**Longitudinal speed of sound across crystals that contain tantalum: locating a wanted value**

Our target is a longitudinal speed of sound of 4.9 km/s, with a tolerance of 0.1 km/s, somewhere among 10 crystals that contain tantalum. We calculate the candidates one by one with PET-OMat-S in UPET 0.3.1. Earlier calculations give the volume per atom of each candidate, listed in the table below.

```
candidate  structure  volume per atom (Å³)
TaW3N4         P-3m1                10.479
TaNbAl2O8       Imm2                10.654
HfTa5C6        P-3m1                11.412
Ta4V6SiPb      P-3m1                15.679
Ta3IrO8         P2/m                11.857
TaWMo2P4        Amm2                14.887
Ta2ZnO6     P4_2/mnm                11.865
Ta2PtW        P4/mmm                16.973
Ti4TaC5         R-3m                10.429
TaNbN2            Pm                11.687
```

To choose the next candidate, the workflow relies on earlier results for crystals that contain tantalum: in these, a larger volume per atom mostly comes with a lower longitudinal speed of sound. For the first candidate, Ta3IrO8, the calculation gives 5.8 km/s. Too high, so we choose a larger volume per atom. The next candidate is TaWMo2P4 (14.887 Å³), which gives 6.4 km/s. Against the rule of thumb, TaWMo2P4 takes us further from the target. Clearly other factors matter besides the volume per atom, so the search continues. Since the value is too high, we pick Ta2PtW, whose volume per atom is larger at 16.973 Å³. The calculation gives 4.3 km/s. Drawing a straight line through the last two results, we expect the target near a volume per atom of 16.377 Å³. The closest remaining candidate is Ta4V6SiPb at 15.679 Å³, which gives 4.9 km/s. This crystal therefore meets the target of 4.9 km/s, and the search is complete after four runs.